We determine the pressure at which the density of AlPd (CsCl type) reaches 8.5 g/cm³ to within 0.1 g/cm³, using PBEsol calculations in CP2K. The search is restricted to the discrete settings 0, 5, 10 and 20 GPa.

The first calculation, at 0 GPa, gives 7.8 g/cm³. The present value is too low. Because pressure raises the density, the appropriate next setting is 10 GPa, and this yields 8.2 g/cm³. The last two runs, joined by a straight line, indicate a setting of about 17.5 GPa. The nearest available choice is 20 GPa, returning 8.5 g/cm³. Agreement with 8.5 g/cm³ is thus achieved within the tolerance, concluding the search after three runs.